We look for the biaxial strain in the (0001) plane at which TaNbCN (R3m) has a Fermi velocity of 7.474 ×10⁵ m/s, within 0.020 ×10⁵ m/s, using PBEsol in VASP 6.6.1. Runs are possible only at the following settings: -1, 0, +1 and +2 %.

Our first run is at -1 %. It yields 7.927 ×10⁵ m/s. Since the first run already used a setting at the edge of the range and gave too high a value, only one direction is left. The run with +1 % gives 7.720 ×10⁵ m/s. Still short of the target, so we move on to +2 %, which gives 7.483 ×10⁵ m/s. The run at +2 % gives 7.483 ×10⁵ m/s, which meets the target of 7.474 ×10⁵ m/s. This took three runs.